At which strain along [010] under uniaxial stress does Si2GeSnO8 (Pmmm) have a mean nearest-neighbour distance of 1.831 Å? A deviation of up to 0.001 Å is accepted. The search uses PBEsol calculations run in GPAW 26.7.0. Calculations can be performed at 0, +0.5, +1 and +1.5 % and at no other setting.

The first run is made at +1 %. It gives 1.837 Å.

The current value is too high. It is known that stretching a crystal usually moves its atoms apart. The next setting is chosen on that basis. The run uses 0 %. It gives 1.831 Å.

This value is within the tolerance around the target of 1.831 Å. The search is complete after two runs.